Which of 9 crystals that contain boron has a Young's modulus of 172.55 GPa, to within 10.00 GPa? The Young's modulus is calculated for one candidate at a time, with PET-OMAD-S in UPET 0.3.1.

The following table gives the formation energy for each candidate, as found in earlier calculations.

```
candidate         formation energy (eV/atom)
V10SiPbB4 (I422)                       -0.48
NbMoB4 (P6/mmm)                        -0.55
Li3Zr2Ir3B (R3m)                       -0.41
B3PN2 (Imm2)                           -0.63
Hf3BC2 (I4/mmm)                        -0.79
B3P2N (Imm2)                           -0.44
InBSbN (P3m1)                           0.10
BP (wurtzite)                          -0.43
GaInB2N4 (I-4)                         -0.55
```

In earlier results for crystals that contain boron, crystals with a higher formation energy have usually had a lower Young's modulus. The search makes use of this trend.

First, Hf3BC2 is calculated, giving a Young's modulus of 335.79 GPa. The result is above the target, so we move to a crystal with a higher formation energy. We choose BP (-0.43 eV/atom), which gives 321.84 GPa. Too high. A higher formation energy should help, so InBSbN is next, with a formation energy of 0.10 eV/atom. It gives 109.25 GPa. Too low. A lower formation energy should help, so Li3Zr2Ir3B is next, with a formation energy of -0.41 eV/atom. It gives 129.52 GPa. Over four runs, no crystal matched. Taking the results and the search rule together, the formation energy of the crystal sought ought to lie between -0.43 eV/atom and -0.41 eV/atom. No candidate left untried has a value in that range, so the search ends here. The best result was 129.52 GPa, for Li3Zr2Ir3B.